In this part I wanted to find out at which strain along [11-20] under uniaxial stress the maximum zone-centre phonon frequency without LO shift of LaH2F (P6/mmm) reaches 1191.50 cm⁻¹, within 5.00 cm⁻¹. To answer this I ran calculations with r2SCAN in the unnamed code. The settings available to me were -3, -2, -1 and 0 %, and no others.

At -3 %, where I began, the value came out as 1200.49 cm⁻¹. I began with the extreme setting, but the value it gave was too high. All remaining settings lay on one side of it. With -1 % I obtained 1154.26 cm⁻¹.

Between -3 % and -1 % the result passes the target, so I ran -2 % next. This gave 1177.77 cm⁻¹. My search ended without a suitable setting. The target of 1191.50 cm⁻¹ falls between the results of -3 % and -2 %, and since these are neighbours, there is nothing in between to try. The closest result is 1200.49 cm⁻¹, for -3 %. Interpolating linearly, I would expect the target at about -2.6 %.

For reference, the table gives each of these runs in the sequence I ran them.

| strain (%) | max. phonon at Γ, no LO shift (cm⁻¹) |
|---|---|
| -3 | 1200.49 |
| -1 | 1154.26 |
| -2 | 1177.77 |